Question: at which biaxial strain in the (111) plane does the in-plane stress of Ru (fcc) reach −6.861 GPa, within 0.700 GPa? I answer it with EAM calculations in LAMMPS. The settings available to me are -1, -0.5, +0.5 and +1 %, and no others.

The first setting I try is −0.5 %. Result: −3.568 GPa.

The value so far is too high. Since more stretching needs more tensile stress, I moved to −1 %, which gives −6.415 GPa. That is within the tolerance, so I stop here after two runs.